Finding a wanted maximum zone-centre phonon frequency without LO shift among crystals that contain gold

I used PW91 in SIESTA to find which of 12 crystals that contain gold reaches a maximum zone-centre phonon frequency without LO shift of 212.37 cm⁻¹. The tolerance was 20.00 cm⁻¹, and each run covered one candidate. From earlier calculations we have the mean nearest-neighbour distance for each candidate:

\begin{tabular}{lr}
\hline
candidate & mean nearest-neighbour distance (Å) \\
\hline
Au5Sb (R32) & 2.95 \\
InAuP2 (P-4m2) & 2.49 \\
LiAu (CsCl type) & 2.71 \\
Au4NF (P-43m) & 2.04 \\
Ag3Au (Cu3Au type) & 2.95 \\
Au5Bi (R32) & 2.95 \\
InAu2 (P6\_3/mmc) & 2.83 \\
TiAu (CsCl type) & 2.83 \\
Ni3AuSn4 (P2/m) & 2.59 \\
ScAu2 (I4/mmm) & 2.88 \\
Cu3AuSn4 (C2/m) & 2.64 \\
Cs2AuPtH6 (Fm-3m) & 2.07 \\
\hline
\end{tabular}

I went by a trend seen in earlier results for crystals that contain gold. Those with a larger mean nearest-neighbour distance mostly have a lower maximum zone-centre phonon frequency without LO shift. I started with Au5Sb, which gives 143.89 cm⁻¹. The result is below the target. I moved to a crystal with a smaller mean nearest-neighbour distance, ScAu2 with 2.88 Å. It comes out at 216.29 cm⁻¹. That settles it, after two runs in total.